Biaxial strain in the (001) plane at which Rb2GeSe3 (C2/m) attains the wanted density

The biaxial strain in the (001) plane at which the density of Rb2GeSe3 (C2/m) reaches 4.01 g/cm³ within 0.01 g/cm³ is sought. It is determined by PBEsol calculations with VASP. Results can be obtained at -1.5, 0, +1.5 and +3 % and at no intermediate or additional settings.

A first run is made at 0 %, giving 3.92 g/cm³.

It is known that stretching a crystal usually lowers its density. With the current value too low, −1.5 % was therefore chosen next, and 4.01 g/cm³ was obtained. The target of 4.01 g/cm³ is thus met within the tolerance, and the search is concluded after two runs.